### Looking through crystals that contain aluminium for a target band gap

You wanted to know which of the 12 crystals that contain aluminium has a band gap of 2.28 eV, within 0.10 eV. Since the band gap has to be calculated for one candidate at a time, I ran them one after another with PBEsol+D3(BJ) in Quantum ESPRESSO 7.5. Before these calculations, the structures were relaxed with PBEsol.

I started from the known mean atomic mass of each candidate, listed in the table below.

```
candidate,structure,mean atomic mass (u)
Al2O3,R-3c,20
AlAuHgO4,R3m,70
AlGa2InSe6,Cm,76
AlAs,zinc blende,51
AlGa2InO6,Cm,38
AlB4As4N,R3m,38
Al2GaIn3P6,P3m1,54
InAlN2,P3m1,42
AlB4P4N,R3m,21
AlGa3O6,R3,33
AlB4Sb4N,R3m,57
AlGaInAs3,P3m1,73
```

For crystals that contain aluminium, earlier results show the mean atomic mass and band gap mostly move in opposite directions: where the mean atomic mass is higher, the band gap is mostly smaller. That guided the choice.

I started with Al2O3, whose band gap came out at 6.08 eV. This was too high, which called for a higher mean atomic mass. I chose AlB4Sb4N at 57 u, and the result was 0.00 eV. From a straight line through the last two results I estimated a mean atomic mass of about 43 u, and InAlN2, at 42 u, was the closest one still untried. Its result was 0.91 eV. The value fell short, so I went on to AlGa3O6, whose mean atomic mass of 33 u is lower. It came out at 3.35 eV. To bring the value down, the next candidate needed a higher mean atomic mass, so I took AlGa2InO6 (38 u), which gave 2.28 eV. That matches 2.28 eV, so this crystal is the one the search was after.